## Search among crystals of space group Cm for a given effective hole mass

We seek, among 9 crystals of space group Cm, one whose effective hole mass is 0.563 mₑ within 0.010 mₑ, calculating the effective hole mass of one candidate at a time with r2SCAN in GPAW.

Band gap of the candidates, from earlier calculations:

```json
[
  {"candidate": "Al4In2SbAs3P2", "band gap (eV)": 1.25},
  {"candidate": "ZnCdTe2", "band gap (eV)": 1.38},
  {"candidate": "Ag2SbPS6", "band gap (eV)": 1.08},
  {"candidate": "AlIn3B2N6", "band gap (eV)": 1.01},
  {"candidate": "Ge6Te5Se", "band gap (eV)": 0.59},
  {"candidate": "CdCu2SiTe3Se", "band gap (eV)": 0.66},
  {"candidate": "AlIn5P6", "band gap (eV)": 1.37},
  {"candidate": "Cd2PbTe2Se", "band gap (eV)": 1.42},
  {"candidate": "Mg2ZnCdSeS3", "band gap (eV)": 2.60}
]
```

In earlier results for crystals of space group Cm, the effective hole mass is mostly larger where the band gap is larger. This is used to select among the candidates. The first candidate is ZnCdTe2. Its effective hole mass: 0.259 mₑ. Below the target, so the choice moves to a larger band gap. Cd2PbTe2Se (1.42 eV) gives 0.531 mₑ. Too low, so a crystal with a larger band gap is next: Mg2ZnCdSeS3, with band gap 2.60 eV. It gives 0.557 mₑ. This meets the target of 0.563 mₑ, so the search ends with this crystal.